### The biaxial strain in the (001) plane at which K4NaCl5 (C2/m) reaches a given volume per atom

The task is to find the biaxial strain in the (001) plane at which K4NaCl5 (C2/m) has a volume per atom of 28.3 Å³, within 0.1 Å³. The runs use SevenNet-l3i5+D3(BJ) in SevenNet. The set of possible settings is fixed. It consists of -2, -1, 0, +1 and +2 %.

First run: 0 %, giving 28.7 Å³. Because stretching a crystal usually gives it more volume and the current value is too high, the next setting to try is -2 %. This yields 28.0 Å³. A straight line through the last two runs reaches the target at about -1.1 %. The nearest available setting is -1 %. It gives 28.4 Å³. The tolerance is met. The search stops here.